For Na2LiCo3O6 (C2/m), the biaxial strain in the (001) plane that brings the mean nearest-neighbour distance to 1.9978 Å within 0.0020 Å was sought through calculations with PBE in VASP 6.6.1. The settings available for the runs are limited to -3, -1.5, 0, +1.5 and +3 %.

Initially, a value of 2.0141 Å was obtained at 0 %. Because stretching a crystal usually moves its atoms apart, a value that is too high indicates on which side the next setting should lie. Accordingly, -3 % was tried, with a result of 1.9791 Å. A linear estimate from the last two runs places the target near -1.4 %. The run was made at -1.5 %, the closest setting available, and gave 1.9973 Å. The search was concluded at -1.5 %, where 1.9973 Å meets the target, after three runs.